For GaSe (R3m), the strain along [1-100] under uniaxial stress is sought at which the density comes to 4.87 g/cm³, within 0.01 g/cm³. Each run is a calculation with rVV10 in the unnamed plane-wave code. The set of settings at which calculations were possible is limited to -2, -1, 0, +1 and +2 %.

Calculated at +2 %, the value is 4.77 g/cm³. At this stage the result is too low. It is known that stretching a crystal usually lowers its density, and the search therefore moves to 0 %. This setting gives 4.82 g/cm³. A straight line through the preceding two runs meets the target at approximately -2.0 %. Since -2 % is the nearest setting available, the calculation is made there, giving 4.87 g/cm³. Since this agrees with the target of 4.87 g/cm³ to within the tolerance, the search concludes after three runs.